### Finding the share of Ge replaced by Si that gives Ba2MgInGe2 (Pmm2) a chosen lattice parameter c

We look for the share of Ge replaced by Si at which the lattice parameter c of Ba2MgInGe2 (Pmm2) reaches 7.9243 Å, within 0.0040 Å, using PBEsol in the unnamed plane-wave code. Only the settings 0, 25, 50, 75 and 100 % are available for runs.

First, at 25 %: 7.9508 Å. This lies above the target. A second run at 50 % sets the direction and gives 7.9322 Å. That moved toward the target without reaching it. Further on, 75 % gives 7.9135 Å. The search ends without a match. Between the neighbouring settings 50 % and 75 % the results bracket 7.9243 Å, but both miss the tolerance. 50 % comes closest at 7.9322 Å. Interpolating linearly, the target would be reached at about 61 %.